## Looking among crystals that contain manganese for one with a given formation energy

Here 15 crystals that contain manganese are screened for a formation energy of -0.593 eV/atom, with a tolerance of 0.080 eV/atom, by calculating one candidate after the other with PBEsol in Quantum ESPRESSO 7.5.

The table below gives the mean atomic mass of each candidate, which is already available.

```
candidate           structure  mean atomic mass (u)
NaMnF3       cubic perovskite                 26.98
MnB                  I4_1/amd                 32.87
MnPtSb               P4_2/mmc                123.93
MnNi6Pt5               P4/mmm                115.21
TiMnCo2O6                  R3                 31.67
MnNi3                  I4/mmm                 57.75
LaMn2Ag3               P6/mmm                 95.40
MnFe                     R-3m                 55.39
Mn3Co3Ni2N2              Pmmm                 48.70
MnNiAgGe                F-43m                 73.53
YMnSi                  P4/nmm                 57.31
Mn2CoIrGe2              P-6m2                 84.38
Ta2MnCrW2                C2/m                139.42
Mn2AlW                Heusler                 80.17
MnFe4                  I4/mmm                 55.66
```

Since earlier results for crystals that contain manganese show that a higher mean atomic mass mostly comes with a higher formation energy, that relation is used to decide which candidate to try. TiMnCo2O6 was calculated first and gives a formation energy of -1.793 eV/atom. That is too low, so the next candidate should have a mean atomic mass that is higher: Mn2AlW, with 80.17 u. It gives -0.235 eV/atom. A linear estimate from the last two results points to a mean atomic mass of roughly 69.03 u. The nearest remaining crystal is MnNiAgGe (73.53 u), and its result is 0.118 eV/atom. The result for MnNiAgGe moved away from the target, against the rule of thumb, so the mean atomic mass is evidently not all that matters. The search continues regardless. As the result lies above the target, the search continues with MnB, where the mean atomic mass is lower at 32.87 u, and obtains -0.540 eV/atom. That matches the target of -0.593 eV/atom, and the search ends after four runs.